Calculations with PBEsol in the unnamed plane-wave code serve to establish the biaxial strain in the (001) plane at which Nb (bcc) attains a Drude plasma energy of 9.26 eV, within 0.03 eV. The available runs are restricted to the settings -3, -1.5, 0, +1.5 and +3 %.

Starting at +3 %, the calculation returns 9.06 eV.
Because the initial run was made at the extreme setting and its value was too low, the search could continue in one direction only. At +1.5 % the value is 9.28 eV.
With this result the target of 9.26 eV is met within the tolerance, and the search ends.